The aim was to find which of 12 films with (11-20) faces that contain antimony has a work function of 4.491 eV to within 0.040 eV. Candidates were calculated one after another with GPAW 26.7.0 at the PBE level. The following table lists the candidates together with their mean nearest-neighbour distance, taken from earlier calculations.

| candidate | crystal structure | film | mean nearest-neighbour distance (Å) |
|---|---|---|---|
| InCuAuSb(11-20) | P3m1 | 8.6 Å | 2.675 |
| ZnInNiSb(11-20) | P3m1 | 4.2 Å | 2.518 |
| AlBSbAs(11-20) | R3m | 5.8 Å | 2.212 |
| InSb2P3(11-20) | P-6m2 | 9.3 Å | 2.505 |
| CrSb(11-20) | NiAs type | 8.0 Å | 2.691 |
| B2SbP(11-20) | P3m1 | 5.2 Å | 1.987 |
| HgSbTe2(11-20) | P-6m2 | 5.2 Å | 2.787 |
| Mn2BiSb(11-20) | P-6m2 | 8.4 Å | 2.738 |
| In2SbP(11-20) | R-3m | 4.0 Å | 2.635 |
| B2SbAs(11-20) | P3m1 | 5.3 Å | 2.086 |
| AuGe2SbTe5(11-20) | P3m1 | 8.5 Å | 2.757 |
| BaPtSb(11-20) | P-6m2 | 9.2 Å | 2.869 |

Among films with (11-20) faces that contain antimony, a larger mean nearest-neighbour distance has been found in earlier results to go mostly with a smaller work function, and the selection was guided accordingly.

1. The search was started with Mn2BiSb(11-20), giving 4.247 eV.
2. As the value was too low, In2SbP(11-20) was taken next because of its smaller mean nearest-neighbour distance of 2.635 Å. A value of 4.665 eV was obtained.
3. According to a linear estimate, the target corresponded to a mean nearest-neighbour distance of about 2.678 Å. The next candidate was InCuAuSb(11-20) (2.675 Å), which gave 4.471 eV.

Since this result lies within the tolerance, the search was concluded with this crystal.